Target volume per atom of Ni3SnPbS2 (R-3m): determination of the biaxial strain in the (0001) plane

Target: a volume per atom of 17.01 Å³ for Ni3SnPbS2 (R-3m), within 0.03 Å³, set by biaxial strain in the (0001) plane. Runs use r2SCAN in the unnamed plane-wave code. The choice of setting is restricted to 0, +1, +2 and +3 %.

First run: +3 %, with 17.52 Å³.

So far the value is too high, and stretching a crystal usually gives it more volume. This points to +1 %, which gives 17.17 Å³.

A linear estimate from the last two runs puts the target near +0.1 %. The closest setting available is 0 %, which gives 17.02 Å³.

The target 17.01 Å³ is met within the tolerance, which ends the search after three runs.